# Tuning the electronic permittivity of SiC (P6_3mc) through the biaxial strain in the (0001) plane

This search targets an electronic permittivity of 7.14 (within 0.01) for SiC (P6_3mc) by varying the biaxial strain in the (0001) plane. All runs use LDA in VASP 6.6.1. For the crystal structures, I relied on a prior relaxation performed with PBE. For this question I was limited to 0, +1.2, +2.4 and +3.6 %.

I begin at +1.2 %, where I find 7.20. The value lies above the target. With only one point I cannot tell the direction, so I try +3.6 % next and obtain 7.35. A straight line through the last two runs reaches the target at about +0.2 %. The nearest available setting is 0 %, which gives 7.14. The result agrees with 7.14 within the tolerance, which concluded the search. In total I made three runs.